The question is which thickness of a film with (001) faces gives IrO2 (I4_1/amd) a mean nearest-neighbour distance of 1.967 Å, within 0.001 Å. It is answered by calculations with PBEsol, carried out in Quantum ESPRESSO. Calculations are available only at the following settings: 4.8, 7.2, 9.6 and 12.1 Å.

The first setting tried is 7.2 Å, and the value there is 1.965 Å. The value is too low. As a single run gives no direction, a second is made at 12.1 Å, giving 1.969 Å. The results at 7.2 Å and 12.1 Å lie on either side of the target. A run at 9.6 Å, between them, gives 1.967 Å. That is close enough to 1.967 Å, and no further runs are made. In total three runs were needed.